Finding the strain along [010] under uniaxial stress that gives Zr3Hf2N5 (R-3m) a target volume per atom

We looked for the strain along [010] under uniaxial stress that brings the volume per atom of Zr3Hf2N5 (R-3m) to 11.950 Å³ (tolerance 0.004 Å³), calculating with PBE in the unnamed plane-wave code. Calculations can only be run at the following settings: -0.5, 0, +0.5 and +1 %.

The first run, at +0.5 %, gives 12.009 Å³.

The value so far is too high. Since stretching a crystal usually gives it more volume, the next run uses −0.5 %, which gives 11.953 Å³. That is within the tolerance of the target, so the search stops here.